Target: a minimum direct gap of 1.553 eV for Y2Ga3InN6 (P31m), within 0.020 eV. Setting varied: biaxial strain in the (0001) plane. Method: PBEsol in VASP. Only the settings -3, -2, -1 and 0 % can be used here, so any value in between has to be judged from these runs.

A first calculation at 0 % returns 1.253 eV. Starting from an extreme setting, the first result was too low. Settings on that side are exhausted by definition, so we move inward to -2 %. The result there is 1.463 eV. Drawing a straight line through the last two results, the target falls at about -2.9 %. The nearest setting we can use is -3 %. It gives 1.554 eV. That meets the target within the tolerance, which ends the search after three runs.